# Crystals of space group P4mm that contain palladium: search by elastic constant C13

We search 13 crystals of space group P4mm that contain palladium for one with an elastic constant C13 of 130.42 GPa, within 4.00 GPa, and calculate each candidate in turn with PET-OMat-S in UPET 0.3.1.

For each candidate, we already know the formation energy from previous calculations. The table collects these values.

```
candidate    formation energy (eV/atom)
MnFe2Ni7Pd2                      -0.092
Fe2Co3Pd3                        -0.031
Mn2Fe2Ni3Pd                      -0.039
Ba2Pd4Bi3P                       -0.558
CaZrPd6B                         -0.664
Ni3PdPt4                         -0.051
BaPd2AsP                         -0.773
Au5Pd3                           -0.075
NiPdSi2                          -0.434
FeNi4Pd2Pt                       -0.052
PdPtSiGe                         -0.433
MnFe4Ni3Pd2                      -0.039
Ba2Pd4Ge3P                       -0.656
```

We choose candidates using a trend from earlier results for crystals of space group P4mm that contain palladium: where the formation energy is higher, the elastic constant C13 is mostly higher.

Our first calculation, for CaZrPd6B, yields 122.04 GPa. Since the value is too low, we try Ba2Pd4Ge3P, which has a higher formation energy (-0.656 eV/atom). It gives 54.41 GPa. Ba2Pd4Ge3P moves the result away from the target, which shows the limits of the formation energy as a guide. We need a higher result, so we take MnFe2Ni7Pd2, with a higher formation energy of -0.092 eV/atom. The calculation gives 131.99 GPa. This is the crystal we look for, and no further candidates are needed.